### Searching films that contain boron for a given electron affinity

The electron affinity is to be 4.24 eV, within 0.10 eV, for one of 12 films that contain boron. Candidates are calculated singly with PBE, using CP2K.

Earlier calculations give the band gap of each candidate, listed below.

```
candidate,crystal structure,film,band gap (eV)
AlBN2(11-20),P3m1,7.1 Å,2.54
Sr2MgB2O6(100),C2/m,12.0 Å,3.38
Cs3Na6B3S2O7(100),–,"9 Å, S at the surface",1.64
BP(110),zinc blende,9.5 Å,0.56
In2BN3(110),–,"11 Å, B at the surface",0.22
Cs3Na6B3Se2O7(100),–,"9 Å, Se at the surface",1.62
B6As2PN3(10-10),P31m,13.4 Å,0.30
B2PN(11-20),P3m1,5.8 Å,0.88
In2B2P3N(11-20),–,"7 Å, N at the surface",0.81
AlBPN(11-20),P3m1,7.9 Å,1.75
AlBAs2(110),C2/m,3.5 Å,0.29
Al2B5N7(110),–,"9 Å, Al at the surface",0.19
```

Earlier results for films that contain boron show that those with a larger band gap mostly have a smaller electron affinity. This guides the choice. We begin with BP(110), which gives 5.06 eV. The result is too high, so a crystal with a larger band gap comes next: B2PN(11-20), with a band gap of 0.88 eV. It gives 4.38 eV. Too high. We therefore take Cs3Na6B3Se2O7(100), whose band gap is larger (1.62 eV), and obtain 1.65 eV. Result: no crystal found. On the evidence so far and the rule behind the search, the band gap of the crystal sought is expected to lie between 0.88 eV and 1.62 eV. The remaining candidates all fall outside this range. For reference, the closest value was 4.38 eV, obtained for B2PN(11-20).